### Finding a target longitudinal speed of sound among crystals that contain germanium

This search goes through 10 crystals that contain germanium until one reaches a longitudinal speed of sound of 4.64 km/s within 0.20 km/s. Calculations use PET-OMAD-S in UPET, one candidate at a time. The volume per atom of each candidate is known from earlier calculations:

<table>
<tr><th>candidate</th><th>structure</th><th>volume per atom (Å³)</th></tr>
<tr><td>BaGaGeH</td><td>P3m1</td><td>20.585</td></tr>
<tr><td>WMoSi2Ge2</td><td>Cmmm</td><td>14.099</td></tr>
<tr><td>ScNbGe2Te8</td><td>Cm</td><td>27.566</td></tr>
<tr><td>PdRuGe2</td><td>Pmc2_1</td><td>15.030</td></tr>
<tr><td>SiGe4SnC6</td><td>Cm</td><td>12.280</td></tr>
<tr><td>TaWGe2</td><td>R-3m</td><td>17.009</td></tr>
<tr><td>ZrWSi2Ge2</td><td>Amm2</td><td>15.416</td></tr>
<tr><td>Si2Ge3SnN8</td><td>Pm</td><td>12.206</td></tr>
<tr><td>Si5Ge</td><td>C2/m</td><td>20.411</td></tr>
<tr><td>GeTe</td><td>R3m</td><td>26.107</td></tr>
</table>

Earlier results for crystals that contain germanium show that those with a larger volume per atom mostly have a lower longitudinal speed of sound. This guides the choice of the next candidate. We start with Si2Ge3SnN8. Its longitudinal speed of sound comes out as 7.39 km/s. Above the target, so the search turns to a larger volume per atom. BaGaGeH, at 20.585 Å³, yields 3.90 km/s. The last two results, on a straight line, reach the target at a volume per atom of about 18.808 Å³. We take Si5Ge (20.411 Å³), the nearest remaining, and get 7.18 km/s. The search was aimed at 4.64 km/s and is now closed without a result. Going by the results and the rule used to pick candidates, the volume per atom should lie between 20.411 Å³ and 20.585 Å³. No untried candidate sits in that interval. The best approach came from BaGaGeH, with 3.90 km/s.